Among 14 crystals that contain tellurium, I looked for one with a shear modulus of 18.7 GPa, within 0.8 GPa, calculating the shear modulus with r2SCAN in GPAW for one candidate at a time. As a starting point, here are the volumes per atom of the candidates from earlier calculations.

| candidate | volume per atom (Å³) |
|---|---|
| NaAlTe2 (I-42d) | 33.84 |
| ZnTe (P6_422) | 25.67 |
| HgZnTe2 (P-4m2) | 31.77 |
| AlAuTe2 (I-42d) | 30.00 |
| Sn3TeSeS (P3m1) | 28.27 |
| NbAg3Te3Se (R3m) | 32.14 |
| HgTe (P3_121) | 32.17 |
| HgCdTe2 (P3m1) | 35.29 |
| InTlTe2 (I4/mcm) | 33.79 |
| PdTe2 (Pa-3) | 24.61 |
| TiRuTe (half-Heusler) | 18.90 |
| ZnTe (rock salt) | 23.44 |
| Li2Ga2TeS3 (C2) | 22.34 |
| Cd3TeS2 (P3m1) | 28.29 |

The search was guided by a trend seen in earlier results for crystals that contain tellurium, namely that a larger volume per atom mostly comes with a lower shear modulus.

The first calculation, for PdTe2, gave 22.5 GPa. The result being too high, the next candidate was ZnTe (P6_422), which has a larger volume per atom (25.67 Å³). It gave 30.8 GPa. Contrary to the rule of thumb, ZnTe (P6_422) moved the result away from the target. The volume per atom clearly does not decide the matter alone, and the search went on. As the value was too high, I moved to AlAuTe2, whose volume per atom of 30.00 Å³ is larger. It gave 20.8 GPa. The last two results, taken on a straight line, point to a volume per atom of about 30.91 Å³. With 31.77 Å³, HgZnTe2 comes nearest of the remaining candidates, and its result was 18.6 GPa. This result, 18.6 GPa for HgZnTe2, is within the tolerance, so the search ended after four runs.